The bulk modulus of TiRe (CsCl type) depends on the share of Re replaced by Fe. Using PET-OMAD-S in UPET 0.3.1, we search for the setting that brings it to 210.70 GPa, within 2.00 GPa. Calculations can be carried out only at the following settings: 0, 25, 50, 75 and 100 %.

We begin at 75 % and obtain 193.06 GPa. This is too low. Since a single run does not show in which direction to proceed, a second run is made at 25 %. It gives 211.53 GPa. This result lies within the tolerance of the target, and the search ends here.